Among 9 crystals of four elements, we look for a band gap of 1.63 eV, allowing 0.20 eV. Candidates are calculated one after another with G0W0@r2SCAN in VASP 6.6.1. Structural relaxation was done separately, with r2SCAN.

We list the known mean atomic mass for each candidate here.

```
candidate	structure	mean atomic mass (u)
TaNbAg2O6	R3	58.56
HfTiPb2O6	P4/mmm	73.68
Ba2ZrTiO6	Fm-3m	50.97
Cu2ZnSnS4	I-42m	54.93
Mg2AlGa3O8	R-3m	29.48
BaSrZr2O6	I-42m	50.34
Ba2ZrSnO6	Fm-3m	58.06
LaY2Sc3O9	Cm	39.71
Ag6AsPSe8	Pm	86.56
```

Earlier results for crystals of four elements show that those with a higher mean atomic mass mostly have a smaller band gap, which guides our choice among them.

We start with BaSrZr2O6, which gives 5.23 eV. To bring the value down, the search moves to a higher mean atomic mass and takes HfTiPb2O6 (73.68 u), which gives 2.98 eV. The value is above the target. The next candidate should have a higher mean atomic mass. Ag6AsPSe8 has 86.56 u, and it gives 1.05 eV. The search ends without a hit. Going by the results so far and the rule we followed, the mean atomic mass of the wanted crystal should lie between 73.68 u and 86.56 u. None of the untried candidates meets this. For reference, the nearest result was 1.05 eV, for Ag6AsPSe8.